The target is a mean nearest-neighbour distance of 2.40 Å with a tolerance of 0.01 Å, among 12 crystals of space group I4/mmm that contain nickel. Calculations use PBEsol in SIESTA, one candidate at a time. The following table gives the mean atomic mass, already known, for each candidate.

<table>
<tr><th>candidate</th><th>mean atomic mass (u)</th></tr>
<tr><td>LiNi2P2</td><td>37.25</td></tr>
<tr><td>LaNi2Sn2</td><td>98.74</td></tr>
<tr><td>Ni</td><td>58.69</td></tr>
<tr><td>TlNi2S2</td><td>77.18</td></tr>
<tr><td>LaNi2Ge2</td><td>80.31</td></tr>
<tr><td>InCo2Ni</td><td>72.84</td></tr>
<tr><td>MgInNi2</td><td>64.13</td></tr>
<tr><td>LaNi2Si2</td><td>62.49</td></tr>
<tr><td>LaNi2As2</td><td>81.23</td></tr>
<tr><td>ScNi2Si2</td><td>43.70</td></tr>
<tr><td>InNi2Cu</td><td>73.94</td></tr>
<tr><td>Ni8W</td><td>72.60</td></tr>
</table>

The choice follows a trend from earlier results for crystals of space group I4/mmm that contain nickel: where the mean atomic mass is higher, the mean nearest-neighbour distance is mostly larger as well.

The search starts with LiNi2P2, which yields 2.32 Å. The value is too low. Moving to a higher mean atomic mass, we take ScNi2Si2, whose mean atomic mass is 43.70 u, and obtain 2.38 Å. The last result is below the target, so Ni follows, whose mean atomic mass of 58.69 u is higher. It yields 2.40 Å. This crystal is the match, and the search concludes.